Searching crystals of space group F222 for a wanted mean nearest-neighbour distance

The goal is to find, among 13 crystals of space group F222, one with a mean nearest-neighbour distance of 2.640 Å to within 0.005 Å. We compute the mean nearest-neighbour distance candidate by candidate, using PBEsol in GPAW 26.7.0.

Here is the mean atomic mass of each candidate, which is already known:

| candidate | mean atomic mass (u) |
|---|---|
| TiTaSi4 | 56.86 |
| ScTaGa2As2 | 85.87 |
| HfTiSi4 | 56.45 |
| ZrNbSi4 | 49.41 |
| TiVSi2Ge2 | 50.04 |
| NiWSi4 | 59.15 |
| ZrVSi4 | 42.42 |
| ZrVGe4 | 72.11 |
| ScNbSi4 | 41.70 |
| ZrTaSi4 | 64.09 |
| Cs4NaTa2AgS8 | 80.05 |
| ZrHfSi2Ge2 | 78.52 |
| ScNbGe4 | 71.40 |

We can lean on earlier results here. For crystals of space group F222, a higher mean atomic mass mostly comes with a larger mean nearest-neighbour distance.

The search opens with ScTaGa2As2, with a mean nearest-neighbour distance of 2.670 Å. The result exceeds the target, and the search turns to a lower mean atomic mass. The choice is ZrHfSi2Ge2, at 78.52 u, which yields 2.673 Å. So ZrHfSi2Ge2 is a step the wrong way, which tells us there's more to this than the mean atomic mass. To lower the result, ZrVGe4 is chosen, whose mean atomic mass is lower (72.11 u). Its value is 2.642 Å. This is the crystal that meets 2.640 Å, and we stop.